At what biaxial strain in the (100) plane does the density of NiSi (Pnma) come to 6.353 g/cm³ (within 0.005 g/cm³)? To find out, we ran LDA calculations in SIESTA. Runs can only be done at the following settings: -1.5, -1, -0.5 and 0 %.

The first run, at -0.5 %, gives 6.281 g/cm³. We know that stretching a crystal usually lowers its density. With the current value too low, that points toward -1 %, which comes out at 6.317 g/cm³. A linear estimate based on the last two runs lands at about -1.50 %. The run at the nearest setting, -1.5 %, gives 6.352 g/cm³. The target of 6.353 g/cm³ is met within the tolerance, and the search ends here.

All runs mentioned so far are listed below in the order they were carried out.

\begin{tabular}{lr}
\hline
strain (\%) & density (g/cm³) \\
\hline
-0.5 & 6.281 \\
-1 & 6.317 \\
-1.5 & 6.352 \\
\hline
\end{tabular}